At which strain along [110] under uniaxial stress does the mean nearest-neighbour distance of AlP (zinc blende) reach 2.368 Å within 0.001 Å? Determined by calculations with PBEsol in Quantum ESPRESSO 7.5. Only the settings -4.5, -3, -1.5 and 0 % are available for runs.

Starting at -4.5 %, the result is 2.340 Å.

It is known that stretching a crystal usually moves its atoms apart. With the value too low, this favours -3 %, which gives 2.349 Å.

The last two runs, joined by a straight line, put the target near +0.2 %. At 0 %, the closest setting available: 2.368 Å.

The search is complete after three runs, as this result lies within tolerance.